We want to find the biaxial strain in the (001) plane at which Al4SbAs3 (P-43m) has a minimum direct gap of 2.10 eV, within 0.01 eV. The runs are done with PBE0 in PySCF. The crystal structures had been relaxed with PBEsol before these calculations. Keep in mind that calculations are available only at 0, +0.75, +1.5 and +2.25 %, so the answer has to be one of these settings.

Starting at +2.25 %, we find 1.94 eV. A value that is too low at an extreme setting leaves only one direction open. Accordingly, +0.75 % was examined next, and it gave 2.05 eV. A straight line through the last two runs reaches the target at about +0.07 %. The nearest available setting is 0 %, which gives 2.10 eV. This is within the tolerance, so the search stops here.